A search over biaxial strain in the (001) plane for a target effective hole mass of ZrHf3O8 (P1)

The question here is which biaxial strain in the (001) plane gives ZrHf3O8 (P1) an effective hole mass of 1.788 mₑ, within 0.020 mₑ. We calculate the effective hole mass with r2SCAN, using VASP. Only the settings -1.5, -0.75, 0, +0.75 and +1.5 % are open to us for calculations.

The search starts at -1.5 %, where the result is 2.153 mₑ. I start at one end of the range, and the result is too high. This leaves settings on one side only. With -0.75 %, the value becomes 1.976 mₑ. Drawing a straight line through the last two results, we place the target at about +0.05 %. At 0 %, the nearest setting we can use, the result is 1.889 mₑ.

From a linear estimate based on the last two runs, we expect the target near +0.87 %. We run at +0.75 %, the closest available setting, and obtain 1.833 mₑ. A straight line through the last two runs reaches the target at about +1.35 %. The nearest available setting is +1.5 %, which gives 1.775 mₑ. This meets the target of 1.788 mₑ within the tolerance, and the search finishes after five runs.